**Searching over the biaxial strain in the (001) plane for a wanted density of Pb3C (P-4m2)**

At which biaxial strain in the (001) plane does the density of Pb3C (P-4m2) reach 9.449 g/cm³, within 0.020 g/cm³? We answer this with calculations using PBEsol in VASP 6.6.1. The runs are limited to 0, +1, +2 and +3 %.

A first run at 0 % gives 9.784 g/cm³. The last result was too high. The next step follows from the fact that stretching a crystal usually lowers its density. We therefore try +1 %. The run gives 9.664 g/cm³. Draw a straight line through the last two results. It meets the target near +2.8 %. The closest setting we can use is +3 %, which gives 9.454 g/cm³. The value lies within the tolerance. We stop after three runs.

The following table summarizes each run from the steps above. Rows appear in the order of the calculations.

| strain (%) | density (g/cm³) |
|---|---|
| 0 | 9.784 |
| 1 | 9.664 |
| 3 | 9.454 |